This section follows a search through 14 crystals that contain selenium for a density of 7.34 g/cm³, with a tolerance of 0.20 g/cm³, where each candidate was calculated in turn with PET-MAD-S 1.6 in UPET.

The mean atomic mass, already known for each candidate, is listed in the following table.

| candidate | structure | mean atomic mass (u) |
|---|---|---|
| Ba2HfSe4 | I4/mmm | 109.9 |
| Ag8SnSe6 | Pmn2_1 | 97.0 |
| MgPb4Se4S | I4mm | 120.1 |
| Mg2SeS | Pmn2_1 | 39.9 |
| Ta2Se5 | I4/mmm | 108.1 |
| Zn4SeO3 | P-43m | 48.6 |
| Zn2TeSe | P-4m2 | 84.3 |
| MgSe | wurtzite | 51.6 |
| Zn6Cd2SeS7 | Cm | 57.5 |
| MgGeSeC | Pmm2 | 47.0 |
| Cd3Pb3Se4S2 | P4mm | 111.6 |
| Lu2GaInSe6 | P-3m1 | 100.8 |
| Cd4Se3S | P-43m | 89.8 |
| LaAsSe3 | P2_1/m | 90.1 |

The choice of candidates was guided by a trend seen earlier for crystals that contain selenium: where the mean atomic mass is higher, the density is mostly higher as well. MgSe is taken first, and its density comes to 3.25 g/cm³. To raise the value, the search moves to a higher mean atomic mass and takes MgPb4Se4S (120.1 u), which gives 7.22 g/cm³. This crystal meets the target within the tolerance and ends the search.